At which biaxial strain in the (10-10) plane does the band gap of BaZnCO3F2 (P6_3/m) come to 5.421 eV? The tolerance is 0.009 eV. Runs are done with vdW-DF2 in SIESTA 5.4.2. Relaxation of the structures preceded these runs and used PBEsol. The available settings are -3, -1.5, 0, +1.5 and +3 %. No others can be run.

First setting +3 %. The value comes out as 5.069 eV. An extreme setting was used for the first run. The value it gave was too low. The search can only move one way from there. +1.5 % came next. It gave 5.229 eV. The last two points on a straight line give about -0.3 % for the target. The run goes to 0 %, the nearest option, and gives 5.386 eV. The last step went the right way but not far enough. The next run is at -1.5 %. It gives 5.422 eV. This is close enough. The search is complete after four runs.